Which of 11 crystals of space group C2 has an effective electron mass of 1.1 mₑ, within 0.1 mₑ? The effective electron mass is calculated for one candidate at a time with PBEsol in GPAW. Earlier calculations give the band gap of each candidate. They are listed below.

| candidate | band gap (eV) |
|---|---|
| ZrHfTeSeS2 | 1.16 |
| Li2Ga2TeS3 | 2.43 |
| LaLuTa2O8 | 3.89 |
| Li2Ga2TeSe3 | 1.94 |
| Na6HS2Cl | 2.56 |
| CaZrTa2O8 | 3.52 |
| Si2SnO6 | 3.35 |
| SiO2 | 5.70 |
| CaMgZn2Sn2Se8 | 1.30 |
| NaCuH2Se2 | 1.88 |
| GeSnTe2S2 | 0.40 |

For crystals of space group C2, the band gap and the effective electron mass mostly rise together. Earlier results show this. The choice of the next candidate follows it. The search starts with NaCuH2Se2. The result is 0.4 mₑ. Too low. LaLuTa2O8 is chosen next for its larger band gap of 3.89 eV. The result is 1.4 mₑ. A linear estimate from the last two results gives a band gap of about 3.29 eV. The closest remaining candidate is Si2SnO6, at 3.35 eV. The result is 0.6 mₑ. A straight line through the last two results puts the target at a band gap of about 3.69 eV. Of the candidates left, CaZrTa2O8 comes nearest, with 3.52 eV. It gives 1.1 mₑ. This crystal is the match. The search took four runs.